### The volume per atom of crystals of space group P-4m2: finding a suitable crystal

Among 11 crystals of space group P-4m2, we seek one whose volume per atom is 26.41 Å³, to within 0.90 Å³. Each candidate is calculated in turn with LDA, using GPAW.

We have at our disposal the mean atomic mass of each candidate, listed in the table below.

| candidate | mean atomic mass (u) |
|---|---|
| GaInBi2 | 150.6 |
| HfSnO4 | 60.2 |
| Ga3InSb4 | 101.4 |
| RbScCuN2 | 44.4 |
| MgHgTe2 | 120.0 |
| MgHgSe2 | 95.7 |
| Li2ZnCdAs2 | 56.9 |
| MgHgS2 | 72.3 |
| CdZnS2 | 60.5 |
| TaAlO4 | 45.3 |
| GaIn5As6 | 91.1 |

Among crystals of space group P-4m2, a higher mean atomic mass has mostly gone together with a larger volume per atom in earlier results. We use this tendency to choose among the candidates.

1. Starting with MgHgS2, we obtain 23.16 Å³.
2. As the result is too low, we proceed to GaIn5As6, whose mean atomic mass of 91.1 u is higher. The calculation gives 26.38 Å³.

This meets the requirement, and the search is complete after two runs.